For Si5Ge (P3m1), the strain along [0001] under uniaxial stress is varied until the transverse strain equals 0.332 % within 0.030 %. Each run is a PBE calculation in GPAW. Calculations can be carried out for -2, -1, +1 and +2 % only, and at no other setting.

Starting at +2 %, the calculation gives -0.308 %. Value so far: too low. Known behaviour: a crystal that is stretched in one direction usually shrinks across it. Next setting: +1 %, result -0.159 %.

A straight line through the last two runs reaches the target at about -2.3 %. The nearest available setting is -2 %, which gives 0.344 %. The target of 0.332 % is met within tolerance, and the search stops here.